At which share of N replaced by C does the distance to the site's neighbours of ScTi3N4 (Cmmm) come to 2.1068 Å, within a tolerance of 0.0002 Å? This is established through calculations with GFN1-xTB using tblite 0.8.0. For this purpose, computations are limited to the values 0, 6.25, 12.5 and 25 %.

The starting point is 25 %, which gives 2.1230 Å. The search began at the edge of the range of settings, where the computed value proved too high. All remaining candidates lie on a single side, and among them 12.5 % is examined next, with a result of 2.1152 Å.

Although the previous step moved toward the target, it fell short. The search continues further at 6.25 %, which yields 2.1068 Å. This value lies within the tolerance, and the search concludes.